At which strain along [0001] under uniaxial stress does the mean nearest-neighbour distance of MgZn3O4 (P3m1) reach 1.9792 Å, within 0.0007 Å? I answered this with PET-OMAD-S calculations in UPET. I have 0, +1.5, +3 and +4.5 % to choose from when setting up runs, and nothing in between.

At 0 % the result is 1.9717 Å. The result so far is too low. Since stretching a crystal usually moves its atoms apart, I moved to +1.5 %, which gives 1.9743 Å. A straight line through the last two runs reaches the target at about +4.3 %. The nearest setting available is +4.5 %, which gives 1.9806 Å. Since +1.5 % and +4.5 % bracket the target, the next run is at +3 %, between them, giving 1.9773 Å. Between +3 % and +4.5 % there is no further setting to try, and neither result is close enough to 1.9792 Å. The nearer of the two is +4.5 %, at 1.9806 Å. If the result changed linearly between them, the target would be reached near +3.9 %.